At what biaxial strain in the (001) plane does the strain normal to the plane of CuSe2 (Pnnm) come to 1.9 %, within 0.2 %? To find out, we ran PET-MAD-S 1.6 calculations in UPET at several settings. Because runs can only be done at -1.6, -0.8, +0.8 and +1.6 %, the question has to be settled at one of these settings.

At +1.6 %, the first calculation yields -1.8 %.

Our current value is too low. Physics points the way here: a crystal that is stretched in a plane usually gets thinner across it. Following that, we moved to +0.8 % and obtained -0.9 %.

Drawing a straight line through the last two results puts the target near -1.69 %, so we run at -1.6 %, the closest setting available, and get 1.8 %.

This meets the tolerance, and the search is finished.

The table below lists every run described above, in the order they were carried out.

```
strain (%),normal strain (%)
1.6,-1.8
0.8,-0.9
-1.6,1.8
```